The aim was to find the strain along [100] under uniaxial stress at which the uniaxial stress of Mo2TeS3 (Imm2) reached -2.698 GPa within 0.300 GPa. This was determined from PET-MAD-S 1.6+D3(BJ) calculations in UPET 0.3.1. The grid of settings comprised -1.6, -0.8, +0.8 and +1.6 % only.

Starting at +1.6 %, we obtained 2.597 GPa.
The value obtained so far was too high. Since more stretching needs more tensile stress, the next run used +0.8 %, which gave 1.325 GPa.
According to a linear estimate based on the last two runs, the target lay at about -1.73 %. The next run was therefore made at -1.6 %, giving -2.815 GPa.
With this result inside the tolerance, the search ended.

In the order of execution, the runs described in this section were as follows.

| strain (%) | uniaxial stress (GPa) |
|---|---|
| 1.6 | 2.597 |
| 0.8 | 1.325 |
| -1.6 | -2.815 |